### Tuning the lattice parameter a of Nb4N5 (I4/m) by share of N replaced by C

The question was at which share of N replaced by C the lattice parameter a of Nb4N5 (I4/m) reaches 7.049 Å, within 0.002 Å. We answered it with PBE calculations in SIESTA 5.4.2. Runs were only possible at 0, 20, 80 and 100 %.

The first run, at 0 %, gave 6.910 Å.

After the first run at the end of the range gave too low a value, the only settings left were on one side of it. We ran 20 % next. The result was 7.048 Å. It lay within the tolerance, and the search stopped there.